The task is to identify which of 14 films with (10-10) faces has an ionisation energy of 4.4 eV within 0.1 eV. Candidates are calculated one after another with PBEsol, using GPAW. Earlier calculations provide the band gap of every candidate, as summarised in the table below.

```
candidate	crystal structure	film	band gap (eV)
GaInS3(10-10)	R32	5.5 Å	1.944
AlAs(10-10)	wurtzite	3.5 Å	2.413
C(10-10)	P6_3/mmc	10.8 Å, H-capped	2.061
CuI(10-10)	wurtzite	7.3 Å	1.591
Al3In3SbAs3P2(10-10)	P31m	6.2 Å	0.832
Al6SbAs5(10-10)	P31m	12.2 Å	1.315
Sn(10-10)	P6_3/mmc	11.9 Å, H-capped	0.259
SiGe3(10-10)	P6_3mc	13.7 Å, H-capped	0.566
Sn2PbSe2S(10-10)	P-3m1	7.3 Å	0.445
BeS(10-10)	wurtzite	11.8 Å	3.278
Sc2InN3(10-10)	P-3m1	8.4 Å	0.262
CdPb2SeS2(10-10)	P-3m1	7.1 Å	1.048
Li3P(10-10)	P6_3/mmc	14.6 Å	0.295
Al6SeC3S2(10-10)	P31m	15.5 Å	1.460
```

Candidates were chosen with reference to earlier results for films with (10-10) faces, which show that a larger band gap mostly goes with a higher ionisation energy.

The search is started with CuI(10-10), which gives 4.7 eV. Since the value is too high, the search moves to a smaller band gap. For Al6SbAs5(10-10), with 1.315 eV, 5.3 eV is obtained. The result for Al6SbAs5(10-10) departs from the target despite the rule of thumb. Since the band gap is evidently not all that matters, the search is continued with the remaining candidates. A crystal with a smaller band gap is required because the result lies above the target. Sn2PbSe2S(10-10), with a band gap of 0.445 eV, is calculated next and gives 4.9 eV. As the value exceeds the target, a candidate with a smaller band gap is chosen, namely Sn(10-10) (0.259 eV), which yields 4.4 eV. As this value lies within the tolerance of the target, the search among the crystals was concluded with this candidate.